## A search among films with (11-20) faces for a given ionisation energy

The aim is to identify, among 12 films with (11-20) faces, one with an ionisation energy of 5.3 eV within 0.1 eV. The candidates are calculated one after the other with r2SCAN in the unnamed code. The structures used here had previously been relaxed with LDA. Values of the band gap are available from earlier calculations for all candidates and are summarised in the following table.

| candidate | crystal structure | film | band gap (eV) |
|---|---|---|---|
| Hg2AsI(11-20) | R3m | 8.9 Å | 1.5 |
| In4As3N(11-20) | R3m | 4.1 Å | 1.9 |
| Ga2AsP(11-20) | R3m | 9.7 Å | 1.0 |
| Ga5AsP2N2(11-20) | R3m | 3.6 Å | 2.5 |
| Al2InBSb4(11-20) | R3m | 8.4 Å | 0.7 |
| MgSnTeS(11-20) | R3m | 6.1 Å | 1.7 |
| MgSnN2(11-20) | R3m | 5.1 Å | 0.4 |
| Zr2SN2(11-20) | P6_3/mmc | 7.1 Å | 2.0 |
| MgSiO3(11-20) | R-3 | 9.4 Å | 4.5 |
| Si3Ge3Sn2C2(11-20) | R3m | 3.7 Å | 0.3 |
| SiGe3(11-20) | R3m | 5.9 Å, H-capped | 1.7 |
| In2S3(11-20) | R-3 | 12.9 Å | 1.6 |

In earlier results for films with (11-20) faces, the ionisation energy mostly rises with the band gap, a larger band gap going with a higher ionisation energy. This trend guides the selection.

The search begins with MgSnN2(11-20), and its ionisation energy is found to be 5.0 eV. To raise the result, a crystal with a larger band gap is required, and Al2InBSb4(11-20), with 0.7 eV, is selected. It gives 4.8 eV. The result for Al2InBSb4(11-20) moved away from the target, contrary to the rule of thumb, so the band gap evidently does not account for everything. The search is continued. To raise the result, a crystal with a larger band gap is required, and In2S3(11-20), with 1.6 eV, is selected. It gives 6.9 eV. A linear estimate from the last two results puts the target at a band gap of about 0.9 eV. The closest remaining candidate is Ga2AsP(11-20) (1.0 eV), for which 5.3 eV is obtained. This crystal meets the target of 5.3 eV within the tolerance and is thus the one that was sought. The search required four runs.